### Density of Si4Ge5Pb (I-4m2) as a function of biaxial strain in the (001) plane

PBE calculations with the unnamed code locate the biaxial strain in the (001) plane giving Si4Ge5Pb (I-4m2) a density of 4.64 g/cm³ (tolerance 0.01 g/cm³). The accessible settings are restricted to -2, -1, 0, +1 and +2 %.

A first calculation at −1 % yields 4.81 g/cm³. The current value is too high, and stretching a crystal usually lowers its density. The search therefore moves to 0 %, with 4.75 g/cm³.

From a straight line through the last two points, the target lies near +1.8 %. The run at +2 %, closest to it, yields 4.64 g/cm³. This meets the target of 4.64 g/cm³ within tolerance, ending the search after three runs.